The question is at which pressure the lattice parameter a of VCuI2F (P2/m) reaches 7.733 Å, within 0.010 Å. Calculations with PBEsol in the unnamed plane-wave code provide the answer. Only the settings 0, 1.5, 3 and 6 GPa can be examined, as the runs are restricted to these values.

The value obtained at 1.5 GPa, the starting point, is 7.883 Å. It is known that pressure usually shortens the lattice parameters. As the result so far was too high, the search continued with 6 GPa, yielding 7.730 Å. This is close enough to the target of 7.733 Å, and the search ended after two runs.